To identify a crystal with a transverse speed of sound of 2.2 km/s (tolerance 0.1 km/s) among 10 crystals of space group P2/m that contain oxygen, PBE calculations were run in VASP for one candidate at a time. Values of the mean nearest-neighbour distance from earlier calculations are given for all candidates in the table that follows.

| candidate | mean nearest-neighbour distance (Å) |
|---|---|
| GaInCu2O4 | 1.920 |
| Si2GeSnO8 | 1.839 |
| AlInCu2O4 | 1.910 |
| InCu2BiO4 | 1.952 |
| ZrSi3O8 | 1.835 |
| ScInCu2O4 | 1.929 |
| Ba4SnPbO8 | 2.324 |
| Si3SnO8 | 1.828 |
| HfSi3O8 | 1.832 |
| Ca4SnPbO8 | 2.217 |

Candidates were selected using the trend found earlier for crystals of space group P2/m that contain oxygen: a larger mean nearest-neighbour distance mostly came with a lower transverse speed of sound.

1. The search began with Si3SnO8, which gave 5.5 km/s.
2. The next candidate, Ca4SnPbO8, was chosen for its larger mean nearest-neighbour distance of 2.217 Å, because the previous value was too high. It gave 3.3 km/s.
3. The value was above the target. A crystal with a larger mean nearest-neighbour distance, Ba4SnPbO8 at 2.324 Å, was calculated next and yielded 2.2 km/s.

This value agreed with the target of 2.2 km/s within the tolerance, and the crystal was taken as the one sought.